Selection of crystals of space group P4/mmm by transverse speed of sound

The question was which of 14 crystals of space group P4/mmm had a transverse speed of sound of 3.51 km/s, within 0.06 km/s. It was answered by HSE06 calculations in the unnamed plane-wave code, one candidate after another. Earlier calculations had already given the volume per atom for every candidate, as shown in the following table.

| candidate | volume per atom (Å³) |
|---|---|
| NiPt2Sn | 15.042 |
| Al3Ni2Ru | 12.291 |
| GaNi5P | 11.231 |
| AlRu3Mo2 | 13.928 |
| NbAl5Rh4 | 13.765 |
| La2CuAg | 26.647 |
| NbWMo2 | 15.993 |
| In2Rh | 21.016 |
| InSb2BrO4 | 15.708 |
| TiAlAg2 | 16.811 |
| Nb5WMo4 | 16.480 |
| TaMo7 | 15.680 |
| NiSiGe | 14.132 |
| InNi2Au | 14.378 |

Among crystals of space group P4/mmm, a larger volume per atom mostly went with a lower transverse speed of sound in earlier results, and the search made use of this.

The first candidate was La2CuAg, with a transverse speed of sound of 1.75 km/s.

Since the value was too low, TiAlAg2 was calculated next, as its volume per atom of 16.811 Å³ was smaller. The result was 2.43 km/s.

This was too low, so a crystal with a smaller volume per atom came next: Al3Ni2Ru, with a volume per atom of 12.291 Å³. It gave 4.04 km/s.

The straight line through the two latest results met the target at a volume per atom of about 13.779 Å³, and NbAl5Rh4, at 13.765 Å³, was the nearest candidate left. It gave 3.77 km/s.

From the last two results, a straight line pointed to a volume per atom of about 15.184 Å³. The remaining crystal closest to this was NiPt2Sn, with 15.042 Å³. Its result was 2.29 km/s.

A linear estimate from the last two results placed the target near a volume per atom of 13.989 Å³. The closest remaining candidate was AlRu3Mo2, at 13.928 Å³, which gave 3.54 km/s.

The value was within the tolerance, so this crystal was taken as the result of the search.